Which of the crystals that contain zinc has the wanted longitudinal speed of sound

Using Stillinger-Weber in LAMMPS 22 Jul 2025, we calculate the longitudinal speed of sound of 15 crystals that contain zinc one by one until a value of 3.56 km/s, within 0.06 km/s, is found. The table below gives the mean atomic mass of each candidate, which is known beforehand.

| candidate | structure | mean atomic mass (u) |
|---|---|---|
| ZnCd5Te3Se3 | Cm | 103.93 |
| Zn6CdTe5Se2 | R3m | 92.90 |
| ZnCd2HgSe2S2 | P3m1 | 89.11 |
| ZnCdSeS | Pmm2 | 72.21 |
| ZnHg2S3 | Imm2 | 93.79 |
| ZnCd4Se5 | Cm | 90.99 |
| Zn4TeSe3 | P3m1 | 78.25 |
| Zn3CdTe3Se | R3m | 96.29 |
| Zn2Cd4SeS5 | P3m1 | 68.31 |
| Zn2Cd4Se3S3 | P3m1 | 76.12 |
| ZnCdTe2 | I-42d | 108.25 |
| ZnCd2Te3 | C2 | 112.17 |
| Zn2TeSe | I-42d | 84.33 |
| Zn4TeSeS2 | Cm | 66.53 |
| Zn3CdSe2S2 | Pm | 66.33 |

The search is guided by a trend seen in earlier results for crystals that contain zinc, namely that those with a higher mean atomic mass mostly have a lower longitudinal speed of sound.

1. The first candidate is Zn6CdTe5Se2. Its longitudinal speed of sound is 4.05 km/s.
2. The result lies above the target, and we therefore turn to a crystal with a higher mean atomic mass: ZnCd5Te3Se3, whose mean atomic mass is 103.93 u. It gives 3.82 km/s.
3. This is too high, so the next candidate should have a higher mean atomic mass. We take ZnCd2Te3, with a mean atomic mass of 112.17 u, and obtain 3.55 km/s.

This value lies within the tolerance of the target, so this crystal is the one we were looking for.